This section searches 8 crystals of space group Fm-3m that contain chlorine for a crystal with a minimum direct gap of 4.201 eV, to within 0.080 eV. Each candidate in turn is calculated in GPAW with PBE. The structures used here are those obtained from a preceding relaxation with PBEsol. As a guide, the known mean atomic mass of each candidate is collected in the table that follows.

```
candidate   mean atomic mass (u)
Cs2NaInCl6                    62
Rb2TiCl6                      48
Cs2TiCl6                      58
Cs2HfCl6                      73
K2TeCl6                       46
Na2TiCl6                      34
Cs2YAgCl6                     68
Cs2ScTlCl6                    73
```

Among crystals of space group Fm-3m that contain chlorine, a higher mean atomic mass has mostly gone together with a larger minimum direct gap in earlier results, and the search makes use of this.

1. For Cs2YAgCl6, the first candidate, the calculation gives 4.112 eV.
2. Being too low, the value points to a higher mean atomic mass. Accordingly, Cs2HfCl6 (73 u) is calculated next, giving 4.228 eV.

With this result inside the tolerance, the search among the crystals stops here.